Target: a minimum direct gap of 4.6 eV, within 0.1 eV. Candidates: 16 crystals that contain niobium. I calculate them one by one with r2SCAN, in VASP 6.6.1. The geometries come from an earlier LDA relaxation.

Each candidate with its known mean atomic mass:

| candidate | structure | mean atomic mass (u) |
|---|---|---|
| Sr2ScNbO6 | Amm2 | 41 |
| Nb3Al3N8 | P-6 | 34 |
| Sr2LaNbO6 | Amm2 | 50 |
| TaNbN2 | Imm2 | 75 |
| Hf2NbIrO8 | Cmm2 | 64 |
| NbAlPb2O6 | Pmm2 | 63 |
| LaNbPb2O6 | Pmm2 | 74 |
| LuHf2NbO8 | Cmm2 | 63 |
| K2Li8TaNbO10 | P1 | 26 |
| NbBO4 | I4_1/amd | 28 |
| NaNbO3 | Pna2_1 | 33 |
| ScNbO4 | P-4m2 | 34 |
| TaNbB2O8 | I-4m2 | 35 |
| YNbSiGeS8 | I-4m2 | 45 |
| ScHf2NbO8 | Cmm2 | 52 |
| LuNbO4 | P-4m2 | 55 |

Among crystals that contain niobium, a higher mean atomic mass has mostly gone with a smaller minimum direct gap in earlier results. This guides my choice.

First candidate: NbAlPb2O6. Result: 1.7 eV. Below target. The next choice is K2Li8TaNbO10, with a lower mean atomic mass of 26 u, giving 4.6 eV. That matches 4.6 eV, so the search ends here.